A worked example: pressure and the lattice parameter c of AlGaO3 (R-3)

Here we search for one setting. What pressure brings the lattice parameter c of AlGaO3 (R-3) to 13.010 Å? We accept any result within 0.010 Å. The runs use UPET 0.3.1 with PET-OMAD-S. Our choice is limited to 0, 4, 8 and 12 GPa. Any other setting is outside what we can compute.

Run one, at 0 GPa, gives 13.251 Å. So far the value is too high. Since pressure usually shortens the lattice parameters, the search moves to 4 GPa. That run gives 13.163 Å.

A linear estimate gives about 11.0 GPa. We pick 12 GPa, the closest available setting. The run gives 13.006 Å. That meets the tolerance. No further runs are needed.

For reference, the next table repeats each run from the text above, in the sequence in which the runs were carried out.

```
pressure (GPa),c (Å)
0,13.251
4,13.163
12,13.006
```